For Ni3Sb (Pmmn), the strain along [001] under uniaxial stress is sought at which the volume per atom equals 13.012 Å³ to within 0.007 Å³. The runs use PBE in VASP. Calculations can be done at -2, -1, 0, +1 and +2 % and at no other setting.

The first value, obtained at 0 %, is 12.977 Å³. It is known that stretching a crystal usually gives it more volume. With the current value too low, the search continues at +1 %, which yields 13.016 Å³. This is within the tolerance, and the search ends. Interpolation between the runs places an exact value of 13.012 Å³ at about +0.90 %.